## Determination of the biaxial strain in the (0001) plane at which CsKHfF6 (P3m1) attains a given volume per atom

Calculations with PBE in SIESTA are used to determine the biaxial strain in the (0001) plane at which the volume per atom of CsKHfF6 (P3m1) equals 19.37 Å³, within 0.05 Å³. Calculations can be carried out at the following settings only: -2.4, -1.2, 0, +1.2 and +2.4 %.

The search is begun at 0 %, where 18.81 Å³ is found.

The next setting is fixed by the observation that stretching a crystal usually gives it more volume. As the present value is too low, the run is made at +2.4 %. It gives 19.37 Å³. The result agrees with the target within the tolerance, so the search is stopped after two runs.